The question here concerns Si2GeN4 (P2_1/m): what strain along [100] under uniaxial stress brings its transverse strain to −0.361 %, give or take 0.050 %? Calculations with PET-OMat-S, carried out in UPET 0.3.1, provide the answer. The settings available for the runs are limited to -2, -1, +1 and +2 %.

We begin at −2 %, where the calculation yields 0.543 %. The result up to this point is too high. It is known that a crystal that is stretched in one direction usually shrinks across it, so the setting has to be shifted accordingly, and with −1 % the calculation gives 0.272 %.

A linear estimate from the last two runs places the target at roughly +1.3 %, so the next run is at the nearest available setting, +1 %. It gives −0.260 %. The direction was correct but the step not large enough, so we continue to +2 %, which gives −0.522 %. The search ends without a suitable setting. The results for the neighbouring settings +1 % and +2 % lie on either side of the target of −0.361 %, but neither falls within the tolerance. The closer of the two is +1 %, with −0.260 %, and a straight line between the two results would reach the target at about +1.4 %.